Finding a target minimum direct gap among crystals of space group P-3m1 that contain arsenic

This search looks for a crystal with a minimum direct gap of 0.96 eV, within 0.05 eV, among 8 crystals of space group P-3m1 that contain arsenic. Each candidate in turn gets a PBE calculation in FLEUR. The crystal structures come from a prior relaxation with PBEsol. For all candidates, the mean atomic mass is available beforehand, as listed below.

```
candidate  mean atomic mass (u)
BaCd2As2                  102.4
CaZn2As2                   64.1
MgBe2As2                   38.4
SrMg2As2                   57.2
CaMg2As2                   47.7
SrCd2As2                   92.5
BaMg2As2                   67.2
SrZn2As2                   73.6
```

For crystals of space group P-3m1 that contain arsenic, earlier results indicate that the mean atomic mass and the minimum direct gap mostly move in opposite directions. The search therefore picks candidates by their mean atomic mass.

1. We start with SrCd2As2, which gives 0.28 eV.
2. This is too low, so the next candidate has a lower mean atomic mass: SrZn2As2, at 73.6 u. It gives 0.37 eV.
3. Too low, so we turn to SrMg2As2, whose mean atomic mass of 57.2 u is lower. It gives 1.62 eV.
4. We next calculate BaMg2As2, whose mean atomic mass of 67.2 u lies nearest to the estimate of about 65.9 u from a straight line through the last two results. It gives 1.57 eV.

After four runs, the search stops without a crystal that meets the target of 0.96 eV. The trend in the results and the guiding rule point to mean atomic mass between 67.2 u and 73.6 u. No remaining candidate lies in that interval. SrZn2As2 comes closest, with 0.37 eV.